Among 14 oxygen interstitials, the task is to find a crystal whose defect formation energy is −4.46 eV to within 0.40 eV. The defect formation energy is calculated with r2SCAN, in VASP, candidate by candidate. Earlier calculations supply the maximum shift of a host atom for the candidates, tabulated here.

<table>
<tr><th>candidate</th><th>crystal structure</th><th>defect</th><th>max. shift of a host atom (Å)</th></tr>
<tr><td>Al2O3</td><td>R-3c</td><td>O interstitial, cell of 41 atoms</td><td>0.73</td></tr>
<tr><td>MgNiO2</td><td>R-3m</td><td>O interstitial, cell of 29 atoms</td><td>0.68</td></tr>
<tr><td>HfTi3N4</td><td>Pm-3m</td><td>O interstitial, cell of 33 atoms</td><td>0.53</td></tr>
<tr><td>TaC</td><td>NiAs type</td><td>O interstitial, cell of 37 atoms</td><td>0.39</td></tr>
<tr><td>IrO2</td><td>P4_2/mnm</td><td>O interstitial, cell of 25 atoms</td><td>0.69</td></tr>
<tr><td>BaTiO3</td><td>Pm</td><td>O interstitial, cell of 31 atoms</td><td>0.64</td></tr>
<tr><td>TaW3Si8</td><td>P4/mmm</td><td>O interstitial, cell of 25 atoms</td><td>0.21</td></tr>
<tr><td>YHg</td><td>CsCl type</td><td>O interstitial, cell of 33 atoms</td><td>0.63</td></tr>
<tr><td>HfTi2C3</td><td>P-3m1</td><td>O interstitial, cell of 25 atoms</td><td>0.23</td></tr>
<tr><td>Al4CuIr</td><td>I422</td><td>O interstitial, cell of 25 atoms</td><td>0.15</td></tr>
<tr><td>KMgBi</td><td>P4/nmm</td><td>O interstitial, cell of 25 atoms</td><td>0.43</td></tr>
<tr><td>Ta</td><td>bcc</td><td>O interstitial, cell of 33 atoms</td><td>0.37</td></tr>
<tr><td>LaAlO3</td><td>I4/mcm</td><td>O interstitial, cell of 41 atoms</td><td>0.70</td></tr>
<tr><td>MgZnCdO3</td><td>P2_1/m</td><td>O interstitial, cell of 25 atoms</td><td>0.71</td></tr>
</table>

The choice is guided by earlier results for oxygen interstitials: where the maximum shift of a host atom is larger, the defect formation energy is mostly higher too. The first candidate is the O interstitial in IrO2, with a defect formation energy of 4.96 eV. Too high, so the search moves to a smaller maximum shift of a host atom and takes the O interstitial in Al4CuIr, with 0.15 Å. The result is −4.39 eV. That matches the target of −4.46 eV within the tolerance, so this is the crystal looked for, found after two runs.